Using PBE in Quantum ESPRESSO, the band gap is calculated for one candidate after another, in order to find which of 14 crystals that contain bismuth reaches 2.001 eV within 0.080 eV. All calculations use crystal structures that had previously been relaxed with PBE+D3(BJ). The following table gives the mean atomic mass of all candidates, as known beforehand.

| candidate | mean atomic mass (u) |
|---|---|
| Bi4TeSe2S3 (Cm) | 121.8 |
| BiSbSe3 (R3m) | 113.5 |
| Bi4TeS5 (C2/m) | 112.4 |
| Bi2Sb2Te3Se3 (Cm) | 128.1 |
| ZnHgBiI (P3m1) | 150.5 |
| BiSbTeSe2 (R3m) | 123.3 |
| MnBi2Te2Se2 (R3m) | 126.6 |
| Zn2HgBiP (P4mm) | 114.3 |
| AlBiO3 (P4mm) | 56.8 |
| LiBiI4 (C2/m) | 120.6 |
| Bi5SbSe6 (P3m1) | 136.7 |
| NbBi2SbI2 (P-6m2) | 147.7 |
| BiSbS2I2 (Pmc2_1) | 108.1 |
| Bi4TeSe5 (C2/m) | 135.8 |

Among crystals that contain bismuth, the band gap has in earlier results mostly fallen as the mean atomic mass rises, and the search is guided accordingly.

The first crystal calculated is MnBi2Te2Se2, with a result of 0.546 eV. As the value falls short of the target, the next candidate should have a lower mean atomic mass. This is AlBiO3, at 56.8 u, which gives 1.975 eV. The result matches the target of 2.001 eV within the tolerance, so this crystal is the one looked for, found after two runs.